Among 11 films that contain antimony, one with an ionisation energy of 4.468 eV, within 0.040 eV, is to be found. Candidates are calculated one at a time with PW91 in SIESTA. Relaxation of the structures was done earlier, with PBEsol, a different method.

Values of band gap from earlier calculations are given for each candidate in the table below.

| candidate | crystal structure | film | band gap (eV) |
|---|---|---|---|
| GaIn4Sb5(100) | Imm2 | 9.1 Å | 0.8 |
| In2SbP(11-20) | P3m1 | 8.7 Å | 1.2 |
| Si4SbN3O2(110) | – | 9 Å, Sb at the surface | 0.7 |
| Rb3Sb(0001) | P6_3/mmc | 11.1 Å | 0.5 |
| Ga3SbAs2(100) | C2 | 18.5 Å | 0.7 |
| In3SbAs2(100) | I-4m2 | 6.6 Å | 0.2 |
| ZnSnSbAs(11-20) | R3m | 10.6 Å | 0.4 |
| K3SbS4(001) | I-43m | 15.3 Å | 2.2 |
| Al3Ga2Sb5(100) | C2 | 9.7 Å | 0.5 |
| Li2NbSbO6(010) | Amm2 | 13.3 Å | 1.5 |
| GaIn2SbAs2(11-20) | P3m1 | 4.3 Å | 1.5 |

Previous results for films that contain antimony indicate that a larger band gap mostly comes with a higher ionisation energy. Candidates were chosen with this in mind. In2SbP(11-20) is calculated first. Its ionisation energy comes out as 4.868 eV. Too high. Next comes GaIn4Sb5(100), whose band gap is smaller (0.8 eV). Result: 4.471 eV. This crystal is the one sought, and the search ends.